### Tuning the mean nearest-neighbour distance of MgCr4FeO8 (Imm2) by strain along [100] under uniaxial stress

This search looks for the strain along [100] under uniaxial stress that gives MgCr4FeO8 (Imm2) a mean nearest-neighbour distance of 1.983 Å, with a tolerance of 0.001 Å. All runs use PBE in VASP. The available settings are limited to -1.5, -0.75, 0, +0.75 and +1.5 %.

Starting at +1.5 % gives a value of 1.989 Å. So far the value was too high. The next setting, +0.75 %, lies on the side indicated by the fact that stretching a crystal usually moves its atoms apart. Its result was 1.988 Å.

The direction was correct, the step too short. A run at -0.75 % gives 1.983 Å. This is within the tolerance. The search ends after three runs.

The following table gives every run described above, in order of execution.

```
strain (%)  mean nearest-neighbour distance (Å)
1.5                                       1.989
0.75                                      1.988
-0.75                                     1.983
```